Which of 13 crystals of space group I-4 that contain phosphorus has an elastic constant C33 of 34.4 GPa, within 4.0 GPa? We calculate the elastic constant C33 for one candidate at a time, with PET-OMAD-S in UPET. For each candidate, earlier calculations provide the formation energy. We list these values below.

| candidate | formation energy (eV/atom) |
|---|---|
| AlIn4P5 | −0.275 |
| Li2CuPS4 | −0.753 |
| AlGa4P5 | −0.434 |
| CuAg2PS4 | −0.239 |
| Cu2GeSnP4 | −0.029 |
| Na2CuPS4 | −0.698 |
| SiSnPb2P4 | 0.079 |
| Cd2SiSnP4 | −0.145 |
| AlPS4 | −0.577 |
| ZnBeGeSnP4 | −0.206 |
| Zn2GeSnP4 | −0.192 |
| Cd2SiGeP4 | −0.152 |
| InCuSn2P4 | −0.112 |

We draw on earlier results for crystals of space group I-4 that contain phosphorus. In these, a higher formation energy mostly means a higher elastic constant C33. That steers the choice. Candidate one is CuAg2PS4. The calculation gives 81.0 GPa. This is too high. So we pick a crystal with a lower formation energy: AlPS4, with −0.577 eV/atom. It gives 39.0 GPa. Fit a straight line to the last two results. The target sits at a formation energy of about −0.614 eV/atom. Na2CuPS4, with −0.698 eV/atom, is the best match left and yields 27.1 GPa. Compare the remaining candidates with the range from −0.698 eV/atom to −0.577 eV/atom. The results so far and the search rule put the wanted formation energy inside this range. No untried candidate lies inside it. The search therefore ends without a result. Of the crystals computed, AlPS4 gives the closest value, 39.0 GPa.